Among 10 crystals that contain chlorine, which has a band gap of 2.862 eV, within 0.200 eV? We calculate the band gap for one candidate after another with revPBE+D3(BJ) in Quantum ESPRESSO 7.5. These calculations start from structures relaxed with PBE+D3(BJ).

Each candidate's mean atomic mass, known in advance, is given below.

| candidate | structure | mean atomic mass (u) |
|---|---|---|
| CaCdCl4 | C2/m | 49.05 |
| AgSbI2Cl2 | P3m1 | 92.39 |
| GaAuCl4 | C2/m | 68.08 |
| BiClO | P4/nmm | 86.81 |
| CdCl2 | R-3m | 61.10 |
| CaMgCd2Cl8 | P2_1/m | 47.73 |
| MgCl2 | R-3m | 31.74 |
| AuSbI2Cl2 | P3m1 | 107.24 |
| MgCdCl4 | C2/m | 46.42 |
| CaMgCd2Cl8 | P2/m | 47.73 |

Earlier results for crystals that contain chlorine show that those with a higher mean atomic mass mostly have a smaller band gap. This guides the choice of the next candidate. The first candidate is CaCdCl4. Its band gap comes out as 3.936 eV. The result exceeds the target. We therefore choose CdCl2, whose mean atomic mass is higher (61.10 u), and obtain 3.587 eV. From the last two results, a linear estimate gives a mean atomic mass of roughly 86.13 u. Among the candidates left, BiClO is nearest with 86.81 u. The result is 2.730 eV. Since this agrees with the target 2.862 eV, the crystal sought has been found.